### A search of crystals of space group Imm2 for a given volume per atom

The volume per atom is to be calculated with PET-MAD-S 1.6 in UPET, one crystal at a time, until one of 15 crystals of space group Imm2 is found with a value of 25.21 Å³, within 0.80 Å³.

The table gives the known mean atomic mass of all candidates.

| candidate | mean atomic mass (u) |
|---|---|
| GeSn3Pb2 | 140.53 |
| Ga2MoB2 | 51.40 |
| ReMoTe2S2 | 100.25 |
| CaZrSi2Ge2 | 55.46 |
| CaGe6N8 | 39.19 |
| Zn2HgTe2Se | 110.92 |
| Si2Ge2SnC | 55.36 |
| Al3AsP2 | 36.30 |
| AlGa4SbAs4 | 72.73 |
| Ta2GeSe | 128.38 |
| Y2AlIn2N5 | 50.45 |
| Ba4Cu4SbAsP2 | 88.51 |
| Cd5SeS4 | 76.93 |
| In5Sb4As | 113.61 |
| HfTaMoC3 | 81.90 |

For crystals of space group Imm2, earlier results suggest that the mean atomic mass and the volume per atom mostly rise together. Candidates with a higher mean atomic mass are therefore expected to have a larger volume per atom.

The first run is for HfTaMoC3 and gives 11.17 Å³.

The result lies below the target, which points to a higher mean atomic mass. The next candidate is GeSn3Pb2, with 140.53 u, and it gives 35.36 Å³.

The straight line through the two latest results reaches the target at a mean atomic mass near 115.93 u, so In5Sb4As, at 113.61 u the nearest remaining choice, is calculated next. It gives 33.55 Å³.

Because the last result exceeds the target, Ba4Cu4SbAsP2 is taken next for its lower mean atomic mass of 88.51 u. Its result is 25.27 Å³.

The result matches the target of 25.21 Å³ within the tolerance, and this crystal is the one sought. The search ends after four runs.